Among 9 crystals that contain oxygen, I searched for one with a longitudinal speed of sound of 7.6 km/s, within 0.2 km/s. The calculations used PBEsol in the unnamed code, one candidate per run.

This table lists the known mean atomic mass of every candidate.

| candidate | structure | mean atomic mass (u) |
|---|---|---|
| LiCr3O8 | Pnnm | 24.2 |
| Si2CO6 | C2 | 18.2 |
| LiNbO3 | R3c | 29.6 |
| TeSeO6 | R-3 | 37.8 |
| Cs2AgAuO2 | Fmmm | 100.4 |
| Sr2Ca2BiSbO | I4mm | 86.0 |
| Cs2CuAgO2 | C2/m | 78.2 |
| Sr4MnCuO6 | C2/m | 47.1 |
| ZrGe3O8 | Cmmm | 36.4 |

Earlier results for crystals that contain oxygen show that those with a higher mean atomic mass mostly have a lower longitudinal speed of sound. I used that to choose among the candidates.

1. The first candidate is Cs2AgAuO2. Its longitudinal speed of sound comes out as 2.4 km/s.
2. This falls short. LiCr3O8 has a lower mean atomic mass, 24.2 u, so I tried it next. It gives 5.6 km/s.
3. Too low, so I picked Si2CO6, whose mean atomic mass is lower at 18.2 u. Its result is 7.5 km/s.

That matches the target of 7.6 km/s. The search ends with this crystal, after three runs.